The aim is to find the biaxial strain in the (001) plane at which LiGeBO4 (I-4) has a minimum direct gap of 4.90 eV, within 0.01 eV. The runs use PBEsol in the unnamed code. The possible settings are -2.4, -1.2, 0, +1.2 and +2.4 %. Values between them were not calculated.

At 0 %, the first result is 4.97 eV. The value is too high. With only one run, the direction is unclear. A run at +2.4 % gives 4.83 eV. A linear estimate from the last two runs puts the target near +1.2 %. The closest setting is +1.2 %, which gives 4.90 eV. This is close enough to the target. The search took three runs in all.

Each run described above is listed below. The rows follow the order of the runs.

<table>
<tr><th>strain (%)</th><th>minimum direct gap (eV)</th></tr>
<tr><td>0</td><td>4.97</td></tr>
<tr><td>2.4</td><td>4.83</td></tr>
<tr><td>1.2</td><td>4.90</td></tr>
</table>